In this exercise we ask at which biaxial strain in the (001) plane the minimum direct gap of TiSnPb2O6 (Fm-3m) reaches 2.478 eV, within 0.008 eV. We answer it with PBEsol calculations in the unnamed plane-wave code. Only the settings -2.25, -1.5, -0.75 and 0 % are open to us, so we work with these.

We start at 0 %. The result is 2.575 eV.

We began at one end of the range and got a value above the target. The search can only continue in one direction now. Trying -0.75 % gives 2.531 eV.

From the last two results, a straight line suggests about -1.65 %. So we try -1.5 %, the nearest available setting. The result is 2.478 eV.

This meets the target of 2.478 eV within the tolerance, which took three runs in all.